The question was which of 9 crystals that contain iridium reaches a formation energy of −0.631 eV/atom within 0.070 eV/atom, and we answered it by calculating one candidate at a time with PBE+U in VASP 6.6.1. For each candidate the volume per atom is already known from earlier calculations:

| candidate | volume per atom (Å³) |
|---|---|
| Eu4TlIr (F-43m) | 32.9 |
| Gd2IrGe3 (P6_3/mmc) | 21.1 |
| Li5Fe2Ir2O10 (C2) | 10.0 |
| Ba3NiIr2O9 (P6_3/mmc) | 13.9 |
| Gd3In5Ir6 (Immm) | 20.9 |
| Li3NiIrO5 (P-1) | 9.3 |
| Sr2MnIrO6 (P2_1/c) | 13.1 |
| Eu3In4Ir4 (I-43m) | 25.0 |
| Sr4CrIr3O12 (P-1) | 12.5 |

Among crystals that contain iridium, a larger volume per atom has mostly gone with a higher formation energy in earlier results, and this guides which candidate to try.

The search began with Eu4TlIr, with a result of −0.309 eV/atom. This is too high, so we turned to a crystal with a smaller volume per atom: Eu3In4Ir4, whose volume per atom is 25.0 Å³, gives −0.337 eV/atom. Since the result is too high, we chose Gd2IrGe3, whose volume per atom is smaller at 21.1 Å³, and obtained −0.759 eV/atom. Taken together, the results so far and the rule guiding the search place the wanted crystal at a volume per atom between 21.1 Å³ and 25.0 Å³, but none of the remaining untried candidates falls in that range. The closest result was that of Gd2IrGe3, at −0.759 eV/atom, so the search ends here after three runs without a match.